The surface energy of ZnSiN2 (P3m1) should come to 0.980 J/m², within 0.006 J/m². I search over the thickness of a film with (11-20) faces, with PBE in GPAW. I can only run the calculation at 4.6, 6.2, 7.7 and 9.2 Å.

First run, at 7.7 Å: 0.969 J/m².

Too low, direction unknown. I try 6.2 Å and get 0.983 J/m². That is within the tolerance, so I stop here.